This search asks which of 9 crystals of space group P6_3/mmc reaches an elastic constant C12 of 44.73 GPa, within 4.00 GPa. The elastic constant C12 is computed for a single candidate at each step, with LDA in VASP.

Earlier calculations give the formation energy of each candidate, listed below.

```json
[
  {"candidate": "ScInSe3", "formation energy (eV/atom)": -0.95},
  {"candidate": "NaTaO2", "formation energy (eV/atom)": -2.61},
  {"candidate": "LiTaO2", "formation energy (eV/atom)": -2.77},
  {"candidate": "InCuO2", "formation energy (eV/atom)": -1.40},
  {"candidate": "Na2MgZn", "formation energy (eV/atom)": 0.10},
  {"candidate": "SrAgAs", "formation energy (eV/atom)": -0.83},
  {"candidate": "Na2MgHg", "formation energy (eV/atom)": -0.16},
  {"candidate": "MoSe2", "formation energy (eV/atom)": -0.73},
  {"candidate": "MoS2", "formation energy (eV/atom)": -1.09}
]
```

Earlier results for crystals of space group P6_3/mmc show that those with a higher formation energy mostly have a lower elastic constant C12. We use this to guide the choice.

First up is InCuO2. Its elastic constant C12 is 84.86 GPa. That is too high, so the next candidate should have a higher formation energy: Na2MgHg, with -0.16 eV/atom. It gives 30.40 GPa. A straight line through the last two results puts the target at a formation energy of about -0.49 eV/atom. Of the crystals left, MoSe2 comes nearest, at -0.73 eV/atom, and gives 45.04 GPa. That lies close enough to 44.73 GPa, so this is the crystal the search was meant to find.